# Finding the share of Si replaced by C that gives SiO2 (P4_12_12) a wanted formation energy

We want to find the share of Si replaced by C at which the formation energy of SiO2 (P4_12_12) reaches -1.43 eV/atom, within 0.08 eV/atom. To answer this, we run calculations with MACE-MPA-0 in MACE. Only the settings 0, 25, 50 and 75 % are open to us for calculations.

We begin with a run at 50 %, which gives -1.96 eV/atom. The result falls short of the target. To find the direction, we need a second run, and at 25 % it gives -2.43 eV/atom. Drawing a straight line through the last two results, we place the target at about 78 %. At 75 %, the nearest setting we can use, the result is -1.47 eV/atom. The search stops here, with three runs in total, because this value matches -1.43 eV/atom closely enough.